### Crystals that contain caesium: locating a crystal with a prescribed effective hole mass

We searched 15 crystals that contain caesium for a crystal whose effective hole mass equals 2.25 mₑ to within 0.20 mₑ, calculating one candidate at a time with PBE in SIESTA 5.4.2.

Values of the minimum direct gap from earlier calculations are given for all candidates in the table that follows.

| candidate | minimum direct gap (eV) |
|---|---|
| CsInO2 (P6_3/mmc) | 1.8 |
| Cs2SnPbCl6 (P4/mmm) | 1.3 |
| Cs4AgRhC4 (P-3m1) | 1.0 |
| Cs2Pb2Br3Cl3 (P-4m2) | 2.0 |
| CsGaF4 (I-4m2) | 5.4 |
| CsKTeCl6 (F-43m) | 2.7 |
| Cs2AgSbBr6 (Fm-3m) | 1.9 |
| CsGeI3 (P4/mbm) | 0.6 |
| Cs5AgSe3 (P-62m) | 1.2 |
| CsSnI3 (P4/mbm) | 0.7 |
| CsNaCl2 (Cmcm) | 4.8 |
| Cs2BrClO6 (Cm) | 3.7 |
| CsLu2AsC (P4mm) | 0.8 |
| Cs3Rb2I3Br2 (I4/mmm) | 3.8 |
| Cs2GeSnI6 (P4/m) | 0.5 |

Earlier results for crystals that contain caesium had shown a tendency for those with a larger minimum direct gap to have a larger effective hole mass as well, and the search made use of this.

The first candidate was Cs2GeSnI6, for which the effective hole mass came out as 0.07 mₑ.

The value was below the target. A crystal with a larger minimum direct gap, CsKTeCl6 at 2.7 eV, was calculated next and yielded 2.23 mₑ.

With this result, the crystal that was looked for had been found.